Selection by longitudinal speed of sound among crystals that contain yttrium

Among 11 crystals that contain yttrium, one with a longitudinal speed of sound of 7.32 km/s, within 0.10 km/s, is sought. Candidates are calculated one at a time with PET-OMAD-S in UPET 0.3.1. For each candidate, the volume per atom from earlier calculations is as follows.

```json
[
  {"candidate": "LuYNi2Sb2", "structure": "P-4m2", "volume per atom (Å³)": 20.219},
  {"candidate": "Y3Mg2Sn", "structure": "P-3m1", "volume per atom (Å³)": 25.697},
  {"candidate": "YP", "structure": "rock salt", "volume per atom (Å³)": 21.984},
  {"candidate": "Na2CaYCuS4", "structure": "P-42m", "volume per atom (Å³)": 24.604},
  {"candidate": "YPdBi", "structure": "half-Heusler", "volume per atom (Å³)": 24.253},
  {"candidate": "LaY3S4", "structure": "Pm-3m", "volume per atom (Å³)": 21.456},
  {"candidate": "YPO4", "structure": "I4_1/amd", "volume per atom (Å³)": 11.883},
  {"candidate": "LuY2B6", "structure": "R-3m", "volume per atom (Å³)": 11.480},
  {"candidate": "Y2Sc6AlInN10", "structure": "P1", "volume per atom (Å³)": 11.687},
  {"candidate": "YNiSb", "structure": "half-Heusler", "volume per atom (Å³)": 20.553},
  {"candidate": "YNiBi", "structure": "half-Heusler", "volume per atom (Å³)": 21.754}
]
```

The choice is guided by earlier results for crystals that contain yttrium: where the volume per atom is larger, the longitudinal speed of sound is mostly lower.

The first candidate is YNiBi, with a longitudinal speed of sound of 4.18 km/s. The result is too low, so Y2Sc6AlInN10 follows, with a smaller volume per atom of 11.687 Å³. It yields 8.19 km/s. To bring the value down, YPO4 with a larger volume per atom (11.883 Å³) is calculated next: 7.33 km/s. The result is within the tolerance, and this crystal is the one sought.